Problem: among 16 crystals of space group Cm, find one with a band gap within 0.100 eV of 1.252 eV. Method: PBE, in the unnamed code, calculating one candidate after another.

From earlier calculations we already know the mean nearest-neighbour distance of every candidate. These values are collected in the following table.

```
candidate    mean nearest-neighbour distance (Å)
Si7Ge2C                                   2.2015
Zn2Cd3S5                                  2.4403
Zn4CdGeO6                                 1.9854
ScTa2NbRe2                                2.8003
GeC                                       1.8154
Sc2AlInN4                                 2.1713
GaIn2Sb2P                                 2.5670
SiGe4Sn3                                  2.5460
Y2TaAsO8                                  1.9496
Ti4SN4O                                   1.9211
WMoSi2Ge2                                 2.6418
YAl3O6                                    1.8433
La2TaPO8                                  1.9089
Y2TaPO8                                   1.8834
Ga4In2As3P3                               2.4510
Y2TaNO8                                   1.8299
```

Among crystals of space group Cm, a larger mean nearest-neighbour distance mostly goes with a smaller band gap, according to earlier results. This helps us choose the next candidate. We start with GaIn2Sb2P. The calculation gives 0.000 eV. This is too low, so we turn to a crystal with a smaller mean nearest-neighbour distance: Si7Ge2C, with 2.2015 Å. It gives 0.000 eV. The result is below the target. The next candidate should have a smaller mean nearest-neighbour distance, so we take YAl3O6 (1.8433 Å) and obtain 3.876 eV. Drawing a straight line through the last two points, we expect the target near a mean nearest-neighbour distance of 2.0858 Å. The closest remaining candidate is Sc2AlInN4, at 2.1713 Å, which yields 1.328 eV. That matches the target of 1.252 eV, and the search is complete.